Here it is shown how the strain along [100] under uniaxial stress can be found at which the uniaxial stress of LiBeAs (P4/nmm) equals 3.109 GPa to within 0.300 GPa. Each run is a calculation with LDA in GPAW 26.7.0. For this question, the settings at which runs can be carried out are -2, -1, +1 and +2 %, and no others.

The search is started at +1 %, where 1.557 GPa is obtained.

A value that is too low has been obtained. As more stretching needs more tensile stress, the next run is made at +2 %. This run yields 2.999 GPa. The difference from the target, 3.109 GPa, is now within the tolerance, so the search can be ended.